Using PBE in VASP 6.6.1, we calculate the density of 13 crystals of space group I4/mmm one after the other until one reaches 6.16 g/cm³ within 0.40 g/cm³. We know the mean atomic mass of all candidates in advance, as the table below shows.

```
candidate  mean atomic mass (u)
Mg3O                       22.2
Hf4N                      145.6
Li3F2                      11.8
Rb2NaPt                    97.3
ZrTa2C2                    95.4
LiY3                       68.4
SrPb2                     167.3
Li2GeAs2                   47.3
CaS3                       34.1
BeGa2C2                    34.5
Zn2GeN2                    46.3
Zr2Br                      87.5
Zr4Al2C                    61.6
```

Among crystals of space group I4/mmm, a higher mean atomic mass mostly goes with a higher density, as earlier results show. The search uses this relation to choose its candidates. For CaS3, our first candidate, the calculation yields 2.88 g/cm³. Since the result falls short of the target, the next candidate has a higher mean atomic mass. We take Zr2Br (87.5 u) and find 6.34 g/cm³. The crystal therefore satisfies the condition, and the search stops here.